Calculations with PBEsol in the unnamed plane-wave code are used to find, among 14 crystals that contain bromine, a crystal with a formation energy of -1.0867 eV/atom, within 0.0600 eV/atom. The candidates are treated one at a time.

Previous calculations have established the mean nearest-neighbour distance of each candidate. The table below presents these values.

<table>
<tr><th>candidate</th><th>structure</th><th>mean nearest-neighbour distance (Å)</th></tr>
<tr><td>Cs2Pb2I3Br3</td><td>Cmmm</td><td>3.162</td></tr>
<tr><td>Cs4Sn4Br5Cl7</td><td>Pm</td><td>2.884</td></tr>
<tr><td>Cs2SiI5Br</td><td>I4mm</td><td>2.898</td></tr>
<tr><td>CsRbPb2Br6</td><td>Pmn2_1</td><td>3.076</td></tr>
<tr><td>Tl2SiI5Br</td><td>I4mm</td><td>2.791</td></tr>
<tr><td>RbCuAgBr4</td><td>I-4m2</td><td>2.595</td></tr>
<tr><td>Ca5Br8Cl2</td><td>P4/n</td><td>2.890</td></tr>
<tr><td>Cs2InPBr6</td><td>P4/mmm</td><td>2.897</td></tr>
<tr><td>CdSnSbBr</td><td>Pmmn</td><td>3.028</td></tr>
<tr><td>Cs3Rb3IBr2Cl3</td><td>Cmm2</td><td>3.473</td></tr>
<tr><td>VCuBr2F</td><td>P2/m</td><td>2.294</td></tr>
<tr><td>CaMnSbBr</td><td>Pmm2</td><td>2.748</td></tr>
<tr><td>Cs6Br4O</td><td>R-3c</td><td>3.119</td></tr>
<tr><td>Cu2IBr</td><td>P3m1</td><td>2.464</td></tr>
</table>

Among crystals that contain bromine, a larger mean nearest-neighbour distance has generally been found to accompany a lower formation energy in earlier results. The selection of candidates is guided accordingly.

Starting with Cs2Pb2I3Br3, the calculated formation energy is -1.2907 eV/atom. The result is below the target, which points to a crystal with a smaller mean nearest-neighbour distance. For CsRbPb2Br6, with a mean nearest-neighbour distance of 3.076 Å, the value obtained is -1.4121 eV/atom. With CsRbPb2Br6, the result diverged from the target in spite of the rule of thumb, which suggests that more than the mean nearest-neighbour distance is involved. To raise the result, a candidate with a smaller mean nearest-neighbour distance is selected, namely Cs2SiI5Br (2.898 Å). It yields -1.1091 eV/atom. The deviation from the target lies within the tolerance. This crystal is accordingly the one sought, found after three runs.